Among 10 films with (001) faces, the task is to find one with an ionisation energy of 5.2 eV, within 0.2 eV. The ionisation energy is calculated with LDA in SIESTA, one candidate at a time. The structures used here come from an earlier relaxation with PBE.

For each candidate, the band gap has been calculated before. These values are collected in the table below.

```
candidate     crystal structure    film  band gap (eV)
ZrSiO4(001)              I4_1/a   8.0 Å           3.92
Sc2InN3(001)               Immm   9.7 Å           0.78
CaSnO3(001)                Pnma   5.6 Å           1.76
Ba2MnO3(001)               C2/c  19.0 Å           0.56
GeO2(001)                rutile   5.8 Å           2.02
Nb3N5(001)                 Cmcm   5.2 Å           0.38
RuP4(001)                   P-1  18.8 Å           0.36
SrMoO4(001)              I4_1/a  12.2 Å           3.48
HfGeO4(001)              I4_1/a   5.3 Å           3.11
SnS2(001)                 Fd-3m  10.5 Å           0.72
```

Earlier results for films with (001) faces show that those with a larger band gap mostly have a higher ionisation energy. This guides the choice of candidates.

The search begins with ZrSiO4(001). Its ionisation energy is 7.7 eV.

This is too high, so the next candidate has a smaller band gap: GeO2(001), whose band gap is 2.02 eV. It gives 8.3 eV.

Contrary to the rule of thumb, GeO2(001) moved the result further from the target. This shows that the band gap is not all that matters. We continue. Since the value is too high, the next choice is RuP4(001), with a smaller band gap of 0.36 eV. The result is 5.3 eV.

The result lies within the tolerance, which makes this the crystal the search set out to find.